**Finding a crystal with a target formation energy among crystals that contain tungsten**

I looked for a crystal among 9 crystals that contain tungsten whose formation energy is −0.2255 eV/atom to within 0.0500 eV/atom, computing one at a time with PBEsol in VASP. Here are the candidates with their volume per atom, taken from earlier calculations:

```
candidate  structure  volume per atom (Å³)
TiTa2W2C5       C2/m                10.472
ZnCdW2O6          R3                11.687
NiPtW           Imm2                13.591
VW3Si8          C2/m                13.178
Nb2W2CN3        Cmmm                10.382
Sr2NiWO6       Fm-3m                12.072
W3Mo4           C2/m                15.511
Ti3WC4         Pm-3m                 9.921
TiW3C2N2        P3m1                10.110
```

The choice uses a trend from earlier results for crystals that contain tungsten: where the volume per atom is larger, the formation energy is mostly higher too. I started with TiTa2W2C5. Its formation energy comes out as −0.4447 eV/atom. As the value fell short of the target, ZnCdW2O6, whose volume per atom is larger at 11.687 Å³, was calculated next and gave −1.5432 eV/atom. ZnCdW2O6 breaks the rule of thumb and moves away from the target. The volume per atom isn't everything. As the value fell short of the target, W3Mo4, whose volume per atom is larger at 15.511 Å³, was calculated next and gave −0.0034 eV/atom. Too high. A smaller volume per atom should help, so NiPtW (13.591 Å³) comes next and yields −0.2555 eV/atom. It matches −0.2255 eV/atom, which ends the search after four runs.